For RuGe (P2_13), we search for the biaxial strain in the (001) plane that yields an in-plane stress of −4.035 GPa within 0.400 GPa, running PBEsol calculations in Quantum ESPRESSO 7.5. Runs are available at -1.5, -0.75, +0.75 and +1.5 % and at no other settings.

The search starts at +0.75 %, where the result is 1.822 GPa. The search now has a value that is too high. Because more stretching needs more tensile stress, it turns to −1.5 %, and this run produces −3.967 GPa. The value now falls within the tolerance, which ends the search after two runs.